A worked example: setting the lattice parameter b of TiIrO4 (Cmmm) through the share of O replaced by N

Here the aim is to adjust the share of O replaced by N until the lattice parameter b of TiIrO4 (Cmmm) comes within 0.0040 Å of 6.4925 Å. Each run is a calculation with r2SCAN in the unnamed code. Only the settings 0, 3.12, 6.25 and 12.5 % are available for the calculations.

Our starting point is 0 %, which gives 6.4600 Å. With the first run at an end of the range and its result too low, the remaining candidates lie on one side. 3.12 % is run next and gives 6.4760 Å. A linear estimate from the last two runs places the target near 6.3 %. The closest setting we can use is 6.25 %, and there the result is 6.4929 Å. With this result the target is met within the tolerance. In total the search required three runs.

All of the calculations described above are gathered below, listed in the order in which they were made.

| share replaced (%) | b (Å) |
|---|---|
| 0 | 6.4600 |
| 3.12 | 6.4760 |
| 6.25 | 6.4929 |